### Which of the barium-doped crystals has the wanted change in volume per atom

The task: among 10 barium-doped crystals, find one with a change in volume per atom of 1.625 %, within 0.200 %. Each candidate is calculated in turn with PBEsol in the unnamed code.

Each candidate has a known distance to the site's neighbours. These values come from earlier calculations and are listed below.

| candidate | crystal structure | defect | mean distance to neighbours (Å) |
|---|---|---|---|
| LaBC | I4mm | Ba-doped, cell of 24 atoms | 3.0357 |
| KMgP | Cmme | Ba-doped, −4.5% biaxial strain in the (110) plane, cell of 24 atoms | 3.4949 |
| Na2Ge3P3 | C2/m | Ba-doped, cell of 32 atoms | 3.4337 |
| Sr4Te3S | Pm-3m | Ba-doped, cell of 32 atoms | 3.3130 |
| MgO2 | Pa-3 | Ba-doped, cell of 48 atoms | 2.5294 |
| PaNa3F8 | I4/mmm | Ba-doped, cell of 24 atoms | 2.5668 |
| YTaO4 | C2/c | Ba-doped, cell of 24 atoms | 2.5745 |
| ThOs2B2 | Fddd | Ba-doped, cell of 30 atoms | 3.0550 |
| KPd2O3 | R-3m | Ba-doped, cell of 48 atoms | 2.6595 |
| SrNb3O6 | R3m | Ba-doped, cell of 70 atoms | 2.6754 |

The choice is guided by earlier results. In barium-doped crystals, a larger distance to the site's neighbours mostly comes with a smaller change in volume per atom.

The search begins with Ba-doped YTaO4. It gives 5.884 %. The value is above the target. Next is Ba-doped ThOs2B2, with a larger distance to the site's neighbours of 3.0550 Å. It gives 0.956 %. By a straight line through the last two points, the target needs a distance to the site's neighbours near 2.9898 Å. Ba-doped LaBC is closest, at 3.0357 Å, and gives 2.276 %. Summary of the search: three runs in total, and no crystal found. Judging by the results and the guiding rule, the wanted distance to the site's neighbours lies between 3.0357 Å and 3.0550 Å. No untried candidate has a value in this interval. Nearest was Ba-doped LaBC, with 2.276 %.